Mean nearest-neighbour distance of HfMoN2 (Pnnm) as a function of strain along [010] under uniaxial stress

At which strain along [010] under uniaxial stress does HfMoN2 (Pnnm) reach a mean nearest-neighbour distance of 2.2255 Å, to within 0.0005 Å? This is settled by PET-OMAD-S calculations run in UPET. Of all possible settings, only -1, -0.5, 0, +0.5 and +1 % can be used in a run.

A first run is made at -1 % and gives 2.2148 Å.

Result too low at this point. It is known that stretching a crystal usually moves its atoms apart. Following that, 0 % was tried and gave 2.2199 Å.

Drawing a straight line through the two latest results puts the target at about +1.10 %, so +1 % is used as the nearest available setting. Result: 2.2254 Å.

Close enough to 2.2255 Å. Done after three runs.